On the share of Si replaced by Ge at which W2MoSi6 (C222) attains a set lattice parameter a

The share of Si replaced by Ge is to be found at which W2MoSi6 (C222) has a lattice parameter a of 4.7411 Å, within 0.0100 Å. Calculations are done with PBEsol in GPAW. Only the settings 0, 33.3, 50, 83.3 and 100 % can be used for runs.

First, 0 % is tried, giving 4.5793 Å. An extreme setting was used first and produced a result below the target. Only one side of the range is left to search. 50 % gave 4.6789 Å. A linear estimate from the last two runs puts the target near 81 %. The closest setting available is 83.3 %, which gives 4.7458 Å. With this, the target of 4.7411 Å is matched within the tolerance. The search ends here.